## Pressure needed for a chosen lattice parameter a in HfNb4N5 (Immm)

Question: at which pressure does the lattice parameter a of HfNb4N5 (Immm) reach 3.057 Å, within 0.002 Å? We answer this with PBEsol calculations in Quantum ESPRESSO. Runs are only possible at 0, 5, 10 and 15 GPa.

We start at 0 GPa. The result is 3.098 Å. The search stands at a value that is too high. It is known that pressure usually shortens the lattice parameters. Following that, the next setting is 5 GPa. It gives 3.083 Å.

The last two runs suggest, by a straight line, a setting of about 13.7 GPa. The closest we can use is 15 GPa. It gives 3.057 Å. The result falls within the tolerance. The search is done, with three runs in total.